## Setting the strain along [0001] under uniaxial stress to obtain a given mean nearest-neighbour distance for BaTiNi2Sb2 (R3m)

The aim is to find the strain along [0001] under uniaxial stress that brings the mean nearest-neighbour distance of BaTiNi2Sb2 (R3m) to 2.592 Å within 0.001 Å. We calculate this with MACE-MPA-0 in MACE 0.3.16. We compute this quantity only at -2, -1, 0, +1 and +2 %.

The first run, at 0 %, gives 2.599 Å.
So far the value is too high. The known trend that stretching a crystal usually moves its atoms apart points toward -2 %, and the run there produces 2.587 Å.
From a linear estimate, the target lies at about -1.2 %. The nearest setting we can use is -1 %, and it yields 2.593 Å.
The result meets the tolerance, and no further runs are needed.